This section looks for the share of Ge replaced by Si that gives LiFe3Co3Ge4 (R3m) a transverse speed of sound of 3.61 km/s, within 0.04 km/s. All runs use PET-OMat-S in UPET. Calculations are available only at 25, 50, 75 and 100 %.

Run 1 is at 50 % and gives 3.30 km/s.
This is below the target. A second point is needed to see the trend. At 100 % the value is 3.70 km/s.
The runs at 50 % and 100 % lie on either side of the target. A run at 75 % follows. Its result is 3.48 km/s.
Settings 75 % and 100 % are neighbours. One result lies above 3.61 km/s, the other below it. Both are outside the tolerance. The closer result belongs to 100 % and is 3.70 km/s. A linear estimate places the target at about 90 %.